Among 11 crystals that contain nickel, the one with a volume per atom of 11.57 Å³, within 0.30 Å³, is sought. The volume per atom is calculated for one candidate at a time, with PBE in VASP.

The table below gives the known mean atomic mass of every candidate.

| candidate | structure | mean atomic mass (u) |
|---|---|---|
| ErNiP | P6_3/mmc | 86 |
| Sc6Ni16Ge7 | Fm-3m | 59 |
| Ga3Ni5Sn2 | Cmcm | 74 |
| NiPtSn2 | Pnnm | 123 |
| LuCo4Ni | P-6m2 | 78 |
| Ho4Al16Ni3 | P4/mmm | 55 |
| HfNiB4 | Pbam | 47 |
| Ni7Si4 | P-6m2 | 48 |
| Sr2Cd5Ni5 | P-6m2 | 86 |
| FeNi2Pt | P-6m2 | 92 |
| NiGe | P2_13 | 66 |

Among crystals that contain nickel, a higher mean atomic mass has mostly been found together with a larger volume per atom. The choice of candidates is guided by this.

1. The first candidate is ErNiP. Its volume per atom comes out as 16.51 Å³.
2. The result is too high. A lower mean atomic mass is therefore sought. Ho4Al16Ni3 is chosen (55 u), and it gives 17.56 Å³.
3. Against the rule of thumb, Ho4Al16Ni3 led away from the target. Clearly, the mean atomic mass does not decide everything. Further candidates are tried. To bring the value down, HfNiB4 is chosen (mean atomic mass 47 u, lower). Result: 8.79 Å³.
4. From a straight line through the last two results, about 50 u is expected for the mean atomic mass. Ni7Si4 is nearest among those left, with 48 u. It gives 11.57 Å³.

This is the crystal that was looked for, and the search ends.